This entry records a search over strain along [100] under uniaxial stress for ZrTi3O8 (Pm). The target is a band gap of 3.305 eV, within 0.010 eV, and each run is an SCAN calculation in VASP 6.6.1. The crystal structures were relaxed beforehand with PBEsol, not with the method used here. The available runs cover -2, -1, 0, +1 and +2 % and nothing in between.

I start at 0 % and get 3.361 eV. Since the result is too high and one point gives no direction, I add a run at +1 %. It gives 3.299 eV. This lies close enough to the target of 3.305 eV, and I stopped after two runs. Between the runs, the interpolated setting for exactly 3.305 eV is about +0.90 %.